The task is to bring the lattice parameter c of TaIrO4 (P2_1/c) to 4.970 Å, within 0.005 Å, by changing the pressure. Each run is an r2SCAN calculation in the unnamed plane-wave code. We can only run the calculation at 0, 5, 10, 15 and 20 GPa. No other settings are available.

The first setting is 20 GPa. It gives 4.876 Å. With the value too low, and knowing that pressure usually shortens the lattice parameters, we choose 10 GPa. This run gives 4.921 Å. Fit a straight line to the last two points. It predicts the target at about -0.9 GPa. So we try 0 GPa, which gives 4.971 Å. The value matches 4.970 Å within the tolerance, and no further run is needed.